**A crystal with a chosen minimum direct gap among crystals of space group P-1 that contain oxygen**

The question was which of 13 crystals of space group P-1 that contain oxygen comes to a minimum direct gap of 3.95 eV, within 0.09 eV. I calculated the minimum direct gap one candidate at a time with HSE06@PBE in GPAW. I should add that the structures used here had already been relaxed with PBE. The table below lists the mean atomic mass of each candidate, which was already known.

```
candidate	mean atomic mass (u)
Na4TeO5	30
TaBi3O7	84
SrAs2H4O8	25
MgAs2H4O8	20
Cd2B2O5	36
Bi3PO7	70
CaAs2H4O8	21
K4SnO4	38
SiGe2SnO8	35
Na4SnO4	31
Bi3SbO7	78
Bi3AsO7	74
Pb2B2O5	57
```

Earlier results for crystals of space group P-1 that contain oxygen show that those with a higher mean atomic mass mostly have a smaller minimum direct gap, and I used this to guide the choice.

My first choice was Bi3PO7, and its minimum direct gap turned out to be 3.49 eV. This was too low, which called for a lower mean atomic mass. I chose Pb2B2O5 at 57 u, and the result was 3.99 eV. That makes this crystal the one being looked for, and the search stops here.